Which share of Nb replaced by Ta brings the volume per atom of Nb4AsP3 (Cm) to 16.33 Å³, within 0.01 Å³? Calculations with r2SCAN in VASP 6.6.1 can answer this. No settings other than 0, 25, 50, 75 and 100 % can be used for the runs.

At 100 %, the calculation gives 16.15 Å³. Since the starting point was an extreme setting and the result was too low, the search can only move in one direction. The next candidate is 75 %, and it yields 16.20 Å³.

Drawing a straight line through the two most recent points puts the target near 10 %, so the next run is at 0 %, the closest setting available, and it yields 16.33 Å³. The search ends here, with 16.33 Å³ at 0 %, after three runs.